Using VASP 6.6.1 with sX-LDA, we go through 11 crystals of three elements, one at a time, to find a band gap of 0.94 eV within 0.20 eV. Structural relaxation was done in a separate step with HSE06, ahead of these calculations. Here are the candidates together with their known mean atomic mass.

```
candidate,structure,mean atomic mass (u)
HfTi3Se8,P1,79.5
RhSbS,P2_13,85.6
MgZnSe2,R3m,61.9
Sc2Ge2O7,C2/m,31.6
LaLuS3,Pnma,82.0
AlBN2,R3m,16.5
YTaO4,P2/c,55.6
AgGaS2,I-42d,60.4
Sr3Al2O6,I4/mmm,37.5
CdHgS2,Pna2_1,94.3
Sc2Sn2O7,C2/m,39.9
```

In earlier results for crystals of three elements, mean atomic mass and band gap mostly move in opposite directions: a higher mean atomic mass tends to mean a smaller band gap.

The search begins with RhSbS, which gives 1.24 eV. We need to come down, so we try a higher mean atomic mass: CdHgS2 at 94.3 u, which gives 1.01 eV. That meets the target of 0.94 eV, and this crystal is the one we were after.